We look for the pressure at which the volume per atom of ReWO6 (P4/mmm) reaches 13.24 Å³, within 0.03 Å³, using PBE in VASP. Runs can only be done at 0, 3, 6, 9 and 12 GPa.

We start at 9 GPa and obtain 13.39 Å³. Next comes 12 GPa, chosen because pressure lowers the volume per atom and the value so far is too high. This run gives 13.25 Å³. This lies within the tolerance of the target, so the search ends after two runs.